The aim here is a volume per atom of 11.18 Å³ for Sc2AsPO8 (I-4m2), to within 0.02 Å³, by adjusting the biaxial strain in the (001) plane. Each trial is a calculation with PET-OMat-S in UPET. It helps to keep in mind that the calculations cover just -1.5, -0.75, 0, +0.75 and +1.5 %, and nothing beyond these settings.

We begin at +1.5 %, which gives 11.66 Å³. It is known that stretching a crystal usually gives it more volume. Because the result obtained so far is too high, the next run uses 0 %, and it yields 11.42 Å³. The last two points, joined by a straight line, suggest about -1.50 %. So the next run is at -1.5 %, the nearest setting, with a result of 11.19 Å³. That result lies within the tolerance, and the search ends here, after three runs.